Which of these 10 crystals of space group P-6m2 has a density of 9.298 g/cm³, within 0.200 g/cm³? We find out by running LDA in VASP 6.6.1 on one candidate at a time.

We already know the mean atomic mass of every candidate, so we list it here:

| candidate | mean atomic mass (u) |
|---|---|
| ReSeS | 99 |
| Ag3Bi | 133 |
| Y3Ga3In2 | 88 |
| HfTiGe2 | 93 |
| LuZn3As2P | 79 |
| Al3Cu3Pt2 | 83 |
| Cr3Ge2 | 60 |
| In2CuGeO6 | 46 |
| TiAlWC | 68 |
| AlB5N6 | 14 |

Here the mean atomic mass helps us. For crystals of space group P-6m2, earlier results show that a higher mean atomic mass mostly means a higher density, so we pick candidates accordingly.

1. The first candidate is In2CuGeO6, which gives 6.739 g/cm³.
2. That is too low, so we pick a crystal with a higher mean atomic mass: LuZn3As2P, at 79 u, which gives 5.497 g/cm³.
3. That goes against the rule of thumb: LuZn3As2P takes us away from the target. Clearly mean atomic mass isn't the whole story, so we continue. Since we're below the target, we try Ag3Bi, with its higher mean atomic mass of 133 u. It gives 11.195 g/cm³.
4. Too high. We move to a lower mean atomic mass and take ReSeS, whose mean atomic mass is 99 u. It gives 9.421 g/cm³.

The calculation for ReSeS gives 9.421 g/cm³, and that meets the target.